### Screening films that contain indium for a target surface energy

We search 12 films that contain indium for one with a surface energy of 0.686 J/m² (to within 0.020 J/m²), calculating candidates one by one with CHGNet 0.3.0 in the chgnet package.

We start from the mean nearest-neighbour distance of the candidates, as found in earlier calculations.

<table>
<tr><th>candidate</th><th>crystal structure</th><th>film</th><th>mean nearest-neighbour distance (Å)</th></tr>
<tr><td>In2O3(0001)</td><td>R-3c</td><td>7.4 Å</td><td>2.09</td></tr>
<tr><td>Al2In2P3N(11-20)</td><td>P3m1</td><td>5.8 Å</td><td>2.28</td></tr>
<tr><td>In3AsP2(100)</td><td>Imm2</td><td>4.2 Å</td><td>2.50</td></tr>
<tr><td>AlInP2(11-20)</td><td>R3m</td><td>8.0 Å</td><td>2.39</td></tr>
<tr><td>InCuSe2(110)</td><td>I-42d</td><td>8.3 Å</td><td>2.44</td></tr>
<tr><td>GaInSbAs(11-20)</td><td>R3m</td><td>4.3 Å</td><td>2.54</td></tr>
<tr><td>AlIn3N4(11-20)</td><td>P3m1</td><td>8.6 Å</td><td>2.04</td></tr>
<tr><td>AlGaIn2N4(11-20)</td><td>P3m1</td><td>5.1 Å</td><td>1.94</td></tr>
<tr><td>In2SbAs(11-20)</td><td>P3m1</td><td>4.4 Å</td><td>2.65</td></tr>
<tr><td>K2InTl(110)</td><td>F-43m</td><td>5.8 Å</td><td>3.21</td></tr>
<tr><td>GaIn4As5(100)</td><td>Imm2</td><td>8.6 Å</td><td>2.56</td></tr>
<tr><td>InP(110)</td><td>zinc blende</td><td>10.4 Å</td><td>2.53</td></tr>
</table>

For films that contain indium, earlier results suggest that the surface energy is mostly lower where the mean nearest-neighbour distance is larger, and the search follows this trend.

Our first calculation, for Al2In2P3N(11-20), yields 0.414 J/m².

The value is too low, and AlGaIn2N4(11-20), having a smaller mean nearest-neighbour distance of 1.94 Å, is therefore examined. It gives 0.822 J/m².

A straight line through the last two results puts the target at a mean nearest-neighbour distance of about 2.05 Å. The closest remaining candidate is AlIn3N4(11-20) (2.04 Å), which gives 0.678 J/m².

The search ends here, since this crystal is the one that matches 0.686 J/m².